This entry searches for the pressure at which the lattice parameter b of YAl2InN4 (Pmmm) is 4.520 Å, allowing 0.004 Å. PBEsol calculations in VASP 6.6.1 supply the values. The calculations can be set up at 0, 2.5, 5 and 7.5 GPa, and at no other settings.

At 0 GPa the result is 4.528 Å. So far the result is too high. It is known that pressure usually shortens the lattice parameters. That points to 5 GPa as the next setting, and it gives 4.489 Å. Between 0 GPa and 5 GPa the value passes the target, so 2.5 GPa is next. It gives 4.508 Å. The available settings do not allow a result within the tolerance of the target. The two neighbours 0 GPa and 2.5 GPa bracket the target of 4.520 Å, but both miss it. The better of them is 0 GPa, with 4.528 Å. Drawing a straight line between their results, the target is reached at about 1.0 GPa.